Here we search for the pressure that brings the lattice parameter c of YCuSO (Pmm2) to 3.80 Å within 0.02 Å, using PBE in CP2K. We can only run the calculation at the following settings: 0, 5, 10, 15 and 20 GPa.

At 0 GPa, the starting point, the result is 4.19 Å.

The current value is too high, and since pressure usually shortens the lattice parameters, we choose 10 GPa for the next run. It yields 3.95 Å.

A straight line through the last two runs reaches the target at about 16.3 GPa. The nearest setting available is 15 GPa, and it gives 3.87 Å.

Fitting a straight line through the last two results gives about 19.4 GPa. The next run is at 20 GPa, as close as we can get, and it gives 3.80 Å.

Since this lies within the tolerance, we stop here.

The following table summarises the runs discussed so far, from first to last.

```
pressure (GPa)  c (Å)
0                4.19
10               3.95
15               3.87
20               3.80
```